Searching crystals that contain selenium for a target density

Sought: a crystal among 11 crystals that contain selenium with a density of 7.900 g/cm³, to within 0.100 g/cm³. Calculations use PBEsol in Quantum ESPRESSO, one candidate after another.

Each candidate comes with a known mean atomic mass:

| candidate | structure | mean atomic mass (u) |
|---|---|---|
| LiNbSe3 | C2/m | 67.4 |
| Ba3Te2Se | P3m1 | 124.4 |
| AlFeAs2Se6 | R3m | 70.6 |
| NaCuSe | P4/nmm | 55.2 |
| Zn6TeSe3S2 | P3m1 | 68.4 |
| ScAuSe2 | R-3m | 100.0 |
| NiSe | P4_2/mmc | 68.8 |
| Hg5Te4Se | Cm | 159.2 |
| Pb5SeS4 | Immm | 124.3 |
| CuWPb2Se6 | I4/m | 113.6 |
| Sc2Au2Se3O3 | C2 | 76.9 |

Earlier results for crystals that contain selenium link mean atomic mass and density: where the mean atomic mass is higher, the density is mostly higher. This rule guides the search.

Calculated first, ScAuSe2 gives a density of 6.589 g/cm³. Too low, so the search moves to a higher mean atomic mass. Pb5SeS4, at 124.3 u, gives 7.884 g/cm³. This crystal is the one that was looked for, so the search ends here.